Searching crystals that contain indium for a target effective electron mass

Among 12 crystals that contain indium, the workflow searches for one with an effective electron mass of 0.28 mₑ within 0.02 mₑ. The effective electron mass is obtained from r2SCAN calculations in VASP 6.6.1, one candidate at a time. Previous calculations have determined the band gap of each candidate. These values are collected in the table below.

| candidate | band gap (eV) |
|---|---|
| LiInC (half-Heusler) | 0.3 |
| Li2ScInS4 (P222_1) | 3.1 |
| LiInSe2 (P-4m2) | 1.7 |
| YAlIn2N4 (Cmmm) | 0.9 |
| ZnInAgTe3 (Cm) | 0.5 |
| Ga2InAs3 (I-4m2) | 0.5 |
| InCuSi2O6 (R3) | 0.6 |
| In2H2C (I-4m2) | 0.8 |
| LaMgInO4 (I4mm) | 2.1 |
| GaInP2 (Pmn2_1) | 1.5 |
| In4BrCl3 (Cm) | 1.4 |
| LaIn2BiO6 (Pmn2_1) | 3.3 |

For crystals that contain indium, earlier results indicate that the effective electron mass is mostly larger where the band gap is larger. The search uses this to decide which candidate to try. The first candidate is Ga2InAs3, with a calculated effective electron mass of 0.03 mₑ. The result is below the target. The search therefore moves to a crystal with a larger band gap, In4BrCl3 (1.4 eV), which gives 0.29 mₑ. That meets the target of 0.28 mₑ within the tolerance, and the search stops after two runs.